Which of these 12 crystals of space group I4/mmm has a maximum zone-centre phonon frequency without LO shift of 512.4 cm⁻¹, within 20.0 cm⁻¹? The maximum zone-centre phonon frequency without LO shift is calculated with LDA in the unnamed plane-wave code, one candidate at a time. From earlier calculations, the candidates have the following values of volume per atom:

```
candidate      volume per atom (Å³)
Bi2SeO2                      17.754
SrCaTi4Pb2O12                11.474
Hf2Au                        19.269
Sb2SeO2                      16.194
Ba2IrO4                      14.527
Hg3TeS2                      22.123
Mg8SiGe2Sn                   21.602
SiGe2SnPb8                   29.396
Hf4CN2                       13.002
YIr2Si2                      15.848
As2SeO2                      13.600
InNi4Sn2Sb                   16.788
```

For crystals of space group I4/mmm, earlier results point to a rule: a larger volume per atom usually means a lower maximum zone-centre phonon frequency without LO shift. That guides the choice of candidates.

We start with InNi4Sn2Sb, which gives 213.2 cm⁻¹. Too low. We move to a smaller volume per atom and try SrCaTi4Pb2O12 (11.474 Å³), which gives 854.0 cm⁻¹. Going by a linear estimate through the last two results, the target needs a volume per atom of about 14.307 Å³. Next is Ba2IrO4, closest at 14.527 Å³, which gives 628.4 cm⁻¹. A straight line through the last two results puts the target at a volume per atom of about 16.097 Å³. Of the crystals left, Sb2SeO2 comes nearest (16.194 Å³) and gives 428.9 cm⁻¹. From the last two results, a straight line suggests a volume per atom of roughly 15.496 Å³. We try YIr2Si2 (15.848 Å³), the nearest remaining, and get 506.1 cm⁻¹. With 506.1 cm⁻¹, YIr2Si2 reaches the target. It took five runs.